**Search over pressure for a given volume per atom of Ta (bcc)**

For Ta (bcc), we look for the pressure at which the volume per atom equals 18.031 Å³ within a tolerance of 0.020 Å³. The answer is found by running MACE-MPA-0 calculations in MACE 0.3.16 at several settings. Because runs are possible only at 0, 1.5, 3 and 4.5 GPa, any setting outside this list lies beyond what the data set can address.

The first run, at 0 GPa, gives 18.274 Å³. The value so far was too high, and since pressure lowers the volume per atom, the search moved to 3 GPa, which gave 18.021 Å³. As this lies within the tolerance of the target, the search ended at this point. An interpolation between the runs places the setting for exactly 18.031 Å³ at about 2.88 GPa.